We want the density of KCl (rock salt) to be 1.95 g/cm³, within 0.01 g/cm³. The question is which biaxial strain in the (001) plane gives this. Calculations with MACE-MPA-0 in MACE 0.3.16 answer it. Calculations are available only at -3.6, -2.4, -1.2 and 0 %.

Start with 0 %. The calculation returns 1.89 g/cm³. The value so far is too low. We know that stretching a crystal usually lowers its density. So the next setting is −1.2 %, on the side this points to. It gives 1.93 g/cm³. The direction was right. The step was too small. A run at −2.4 % gives 1.96 g/cm³. The result lies within the tolerance. We are done after three runs.